For Zr3Ta2CrC6 (P3m1), the strain along [1-100] under uniaxial stress required to bring the density to 9.094 g/cm³, within 0.008 g/cm³, was established by a series of MACE-MPA-0 calculations with MACE 0.3.16. Runs can be performed only at the settings -3.6, -2.4, -1.2 and 0 %, and no intermediate values are accessible.

The search was started at -2.4 %, where 9.148 g/cm³ was found.

The value obtained so far was too high. Since stretching a crystal usually lowers its density, the search moved to 0 %, which gave 9.038 g/cm³.

From a straight line through the two most recent points, the target is expected at about -1.2 %. The run at -1.2 %, the nearest available setting, yielded 9.093 g/cm³.

With this value, the target is reproduced within the tolerance, and the search was terminated.